# Solution: choosing the biaxial strain in the (001) plane that gives NiB (Cmcm) its wanted Drude plasma energy

Using r2SCAN in the unnamed plane-wave code, runs at several settings of biaxial strain in the (001) plane are made until the Drude plasma energy of NiB (Cmcm) lies within 0.01 eV of 5.03 eV. Only the following settings are available: 0, +1, +2 and +3 %.

Starting at 0 %, the result is 5.07 eV. At the outermost setting the value was already too high. The remaining settings therefore all lie on one side, and +1 % comes next, giving 5.04 eV. Since this lies within the tolerance of the target value, no further runs are needed.